This search goes through 11 crystals that contain lutetium to find one with an elastic constant C44 of 69 GPa within 3 GPa. Candidates are calculated one by one using MACE-MPA-0 in MACE 0.3.16.

We start from the formation energy of each candidate, which earlier calculations provide. The table shows the values.

| candidate | structure | formation energy (eV/atom) |
|---|---|---|
| NaLuZr2O6 | Fm-3m | −2.9135 |
| LaLu2ScO6 | P3m1 | −3.6129 |
| CsLuTi2O6 | P4/mmm | −2.9524 |
| Lu2ScGaS6 | P-6m2 | −1.5465 |
| LaLuCu2Te2O2 | P4mm | −1.9012 |
| LuIn2BiO6 | P-3m1 | −2.1255 |
| LaLuAl2O6 | P4/mmm | −3.3734 |
| LaLuBiP | R3m | −1.1957 |
| Lu2CuO4 | I4/mmm | −2.8743 |
| LuSc2AlO6 | P-6m2 | −3.4393 |
| GdLuO3 | P3m1 | −3.6647 |

Within crystals that contain lutetium, earlier results link the two properties. Crystals with a higher formation energy mostly have a lower elastic constant C44, and we pick the next candidate with this in mind. The first candidate is Lu2CuO4, and its elastic constant C44 comes out as 17 GPa. The value is below the target, so we go to a lower formation energy. GdLuO3, with −3.6647 eV/atom, gives 75 GPa. Drawing a straight line through the last two points, we expect the target near a formation energy of −3.5829 eV/atom. We pick LaLu2ScO6 (−3.6129 eV/atom), the nearest remaining, and get 71 GPa. This is the crystal we were looking for, so the search stops here.